The aim was to find, among 10 crystals that contain molybdenum, one whose shear modulus is 47.75 GPa to within 3.00 GPa. I used SevenNet-l3i5 in SevenNet and calculated one candidate at a time. The table below lists the volume per atom of each candidate, taken from earlier calculations.

```
candidate,structure,volume per atom (Å³)
Ta3Mo3Si2C4,P-3m1,12.66
TiAlCo8Mo2,P3m1,12.11
W2MoO9,P-3m1,14.36
CrAlMo,I4mm,13.95
NiPt4WMoSi5,Pm,14.85
W2MoSi6,C2/m,13.68
Nb3Mo,Fm-3m,17.63
NbMo3,P2/m,16.42
NiMo,P4/mmm,13.17
AgMo3,Cmmm,16.34
```

I relied on a trend seen in earlier results for crystals that contain molybdenum: where the volume per atom is larger, the shear modulus mostly falls.

1. For the first candidate, TiAlCo8Mo2, the shear modulus is 65.41 GPa.
2. That is too high, so I turned next to a crystal with a larger volume per atom: NiMo, whose volume per atom is 13.17 Å³. It gives 57.19 GPa.
3. A straight line through the last two results puts the target at a volume per atom of about 14.39 Å³. Of the remaining candidates, W2MoO9 comes closest (14.36 Å³), and it gives 111.37 GPa.
4. Here the result for W2MoO9 went against the rule of thumb, away from the target. Since the volume per atom does not settle it, the search continues. Since the result is too high, the next candidate has a larger volume per atom. I chose Nb3Mo (17.63 Å³), which gives 13.42 GPa.
5. The linear estimate from the last two results is a volume per atom of about 16.48 Å³. Among the remaining crystals, NbMo3 with 16.42 Å³ is nearest, and its result is 45.21 GPa.

So this is the crystal that the search was meant to find, reached after five runs.